# Li2Fe2AsP (P4mm): distance to the site's neighbours against share of Li replaced by Mg

For Li2Fe2AsP (P4mm), the distance to the site's neighbours depends on the share of Li replaced by Mg. This search finds the share of Li replaced by Mg that gives a distance to the site's neighbours of 2.7495 Å, within 0.0006 Å. The calculations are done with PBEsol in VASP 6.6.1. Runs are possible only at the following settings: 0, 6.25, 12.5 and 25 %.

The starting setting is 25 %. The calculated value there is 2.7551 Å.

With 6.25 %, the second run gives 2.7495 Å. It is chosen because the first run, made at the end of the range, gave a value that is too high. Only one side of the range was left to search. The result is close enough to the target. The search finishes after two runs.